Target: a band gap of 1.986 eV for K2S (antifluorite), within 0.010 eV. To get there, the thickness of a film with (111) faces is changed and each run is calculated in VASP with PBEsol. The available settings are 4.2, 8.5, 12.7 and 17 Å, and no others can be run.

At 12.7 Å the result is 2.161 eV. With the value above target, the next run goes to 8.5 Å to see the trend. It gives 2.125 eV. Not yet at the target, though the trend is right. At 4.2 Å the result is 1.981 eV. Close enough to 1.986 eV. Stopped after three runs.